We look for the crystal among 10 crystals that contain nitrogen whose volume per atom is 11.6 Å³, within 0.4 Å³, and calculate the volume per atom of one candidate at a time with LDA in CP2K. We already know the mean atomic mass of every candidate and list it below.

| candidate | mean atomic mass (u) |
|---|---|
| TiSiN2F2 (Cmmm) | 24 |
| In2AsN (P3m1) | 80 |
| ZrTiN2O (I4mm) | 37 |
| Al6As3P2N (P31m) | 39 |
| In5As3N2 (C2) | 83 |
| ScGaN2 (C2/m) | 36 |
| Al2GaBN4 (Pm) | 24 |
| Ti4Al2CN (P-3m1) | 34 |
| YScBN3 (I4mm) | 31 |
| Ga4AsN3 (P3m1) | 49 |

For crystals that contain nitrogen, earlier results link a higher mean atomic mass to a larger volume per atom in most cases, and the search relies on this link. We begin with TiSiN2F2 and obtain 10.4 Å³. That is too low, so the next candidate has a higher mean atomic mass: YScBN3, at 31 u. It gives 11.3 Å³. The search therefore ends with this crystal, after two runs.